## Crystals of space group P-6m2 selected by volume per atom

This section identifies which of 10 crystals of space group P-6m2 has a volume per atom of 19.6 Å³, within 0.4 Å³. The volume per atom is calculated for one candidate at a time with PBE+D3(BJ) in VASP.

For each candidate, the mean atomic mass is available in advance:

| candidate | mean atomic mass (u) |
|---|---|
| ScVSe2O2 | 47.6 |
| AlP2N3 | 21.8 |
| Mo2Se3S | 76.8 |
| ReMoTe4 | 132.1 |
| AlGa3B4P4N4 | 28.7 |
| AlB2N3 | 15.1 |
| AlIn2N3 | 49.8 |
| VBiSe2O2 | 75.0 |
| InB2N3 | 29.7 |
| ZrW2MoSe8 | 98.9 |

For crystals of space group P-6m2, previous results show a larger volume per atom in most cases where the mean atomic mass is higher. This relation directs the search. The initial calculation, for ReMoTe4, yields 24.2 Å³. This is too high, so a crystal with a lower mean atomic mass is taken next: ZrW2MoSe8, whose mean atomic mass is 98.9 u. It gives 20.8 Å³. A straight line through the last two results places the target at a mean atomic mass of about 87.2 u. Of the remaining candidates, Mo2Se3S comes closest (76.8 u) and gives 19.1 Å³. The search ended without a match. The results so far and the rule that guided the search place the wanted crystal at a mean atomic mass between 76.8 u and 98.9 u, but none of the untried candidates lies in that range. The closest result was that of Mo2Se3S, at 19.1 Å³.